The aim is to find, among 14 crystals of four elements, a crystal with a density of 6.34 g/cm³, allowing 0.10 g/cm³. Calculations with PBE+D3(BJ) in CP2K are done for one candidate after another.

The following table gives the mean atomic mass, already available for all candidates.

| candidate | structure | mean atomic mass (u) |
|---|---|---|
| CdAg2SiSe4 | I-4 | 84.01 |
| ZnCdSeS | Pmm2 | 72.21 |
| InB5Sb3N3 | C2 | 48.01 |
| Al4SbAs2P | Cm | 51.31 |
| GaInSbAs | Pmm2 | 95.31 |
| Cs6IBrO2 | P4/mmm | 103.63 |
| SrZnAsI | Pmm2 | 88.71 |
| GaInAsN | P3m1 | 68.37 |
| ZnHgPI | P3m1 | 105.96 |
| InSbTe2Se | R3m | 114.15 |
| GeSnPbC | R3m | 102.64 |
| Ca4AsPI2 | C2/m | 65.00 |
| AlInSbN | P3m1 | 69.39 |
| AlAgBr2Cl2 | Cm | 60.93 |

The choice of candidates is guided by earlier results for crystals of four elements, in which a higher mean atomic mass usually came with a higher density.

1. We begin with AlAgBr2Cl2, for which the calculation gives 4.16 g/cm³.
2. Since the value is too low, we move to a crystal with a higher mean atomic mass, namely Cs6IBrO2 at 103.63 u. Its result is 4.25 g/cm³.
3. This is too low, so a crystal with a higher mean atomic mass is chosen next: InSbTe2Se, with a mean atomic mass of 114.15 u. It gives 6.49 g/cm³.
4. From a linear estimate based on the last two results, the target should lie at a mean atomic mass near 113.45 u. The nearest remaining candidate, ZnHgPI at 105.96 u, gives 6.36 g/cm³.

Since this result falls within the tolerance, this is the crystal that was sought, found after four runs.